**Share of Hf replaced by Zr as a means of setting the lattice parameter b of Hf4CN3 (Cmmm)**

At which share of Hf replaced by Zr does the lattice parameter b of Hf4CN3 (Cmmm) reach 9.146 Å, within 0.002 Å? Calculations with PET-OMat-S in UPET 0.3.1 are used to answer this. Calculations are available at 0, 6.25, 12.5 and 25 % and at no other settings.

The first run, at 0 %, gives 9.131 Å. Since the first run sat at a limit of the range and undershot, the remaining candidates all lie on one side. Of these, 12.5 % comes next, with a result of 9.147 Å. This lies within the tolerance of the target, and the search ends after two runs. If the runs are interpolated, the setting for exactly 9.146 Å comes out at about 11.72 %.